### Selecting from crystals of space group P3m1 that contain nitrogen by transverse speed of sound

This search covers 14 crystals of space group P3m1 that contain nitrogen. We seek a transverse speed of sound of 2.16 km/s within 0.10 km/s. Each candidate is calculated in turn with MACE-MPA-0 in MACE. The table lists the volume per atom of each candidate, taken from earlier calculations.

```
candidate   volume per atom (Å³)
InBAsN                      15.6
TiVCN                        9.2
Mg4SiSn3N8                  13.5
TaW5N6                      11.9
In4SbAsN2                   23.5
Co2BrN                      13.6
Ta2Nb3CN4                   11.1
ScAlInN3                    11.0
HfTiCrN3                     9.8
Al3InAs2N2                  17.6
Hf3Al2MoN2                  15.0
Hf2Mo2CN3                   11.3
Zr2HfCN2                    12.3
V3CrMoN5                     8.9
```

This trend holds for crystals of space group P3m1 that contain nitrogen in earlier results: a larger volume per atom mostly means a lower transverse speed of sound. It guides the next choice. The search begins with Mg4SiSn3N8, which gives 3.56 km/s. Too high, so a crystal with a larger volume per atom is tried: InBAsN, at 15.6 Å³, which gives 2.14 km/s. This is the crystal sought. In total, two runs were made.